Finding a match for a given maximum zone-centre phonon frequency without LO shift in crystals that contain silicon

Task: find which of 15 crystals that contain silicon has a maximum zone-centre phonon frequency without LO shift of 787 cm⁻¹, within 30 cm⁻¹. The maximum zone-centre phonon frequency without LO shift is calculated for one candidate at a time, with PET-MAD-S 1.6 in UPET 0.3.1.

Earlier calculations give the volume per atom of each candidate:

```
candidate   structure  volume per atom (Å³)
Si5Ge4PbC2         Pm                 18.50
HfSiC2            R3m                 13.11
Si12Ge3Sn         R3m                 21.44
NbSi2          I4/mmm                 14.55
Si7Ge              Pm                 20.49
Si2Sn3C3         P3m1                 16.65
Si3GeO8          Cmmm                  8.16
SiGeSn2          C222                 22.60
Si4Ge5Sn          I-4                 22.64
BaCaCd2Si2       Pmm2                 27.27
Si4GeSn3           Cm                 25.71
HfNbSi           P3m1                 18.98
Si10Ge5Pb          P1                 22.00
SiGePb2          C222                 25.25
Hf3Si3N8           R3                 11.58
```

Earlier results for crystals that contain silicon show that a larger volume per atom mostly goes with a lower maximum zone-centre phonon frequency without LO shift. This guides the choice.

1. SiGePb2 is calculated first and gives 209 cm⁻¹.
2. Too low. We choose Hf3Si3N8, with a smaller volume per atom of 11.58 Å³. It gives 913 cm⁻¹.
3. The last two results, on a straight line, point to a volume per atom of about 14.03 Å³. NbSi2 (14.55 Å³) is nearest and gives 339 cm⁻¹.
4. A linear estimate puts the target at about 12.23 Å³ in volume per atom. The nearest candidate left is HfSiC2, with 13.11 Å³. Result: 808 cm⁻¹.

This is the crystal that was looked for. The search ends after four runs.